The task is to find the pressure at which PtSn2Se2S4 (P3m1) has a density of 6.30 g/cm³, within 0.03 g/cm³, using PBE+D3(BJ) in GPAW. The choice is limited to 0, 1, 2, 3 and 4 GPa, since runs are possible only there.

The first result, at 4 GPa, is 6.68 g/cm³. So far the result is too high, and pressure raises the density. The search therefore continues with 2 GPa, giving 6.45 g/cm³. A straight line through the last two runs reaches the target at about 0.7 GPa. The nearest available setting, 1 GPa, gives 6.30 g/cm³. This is within the tolerance, so the search ends after three runs.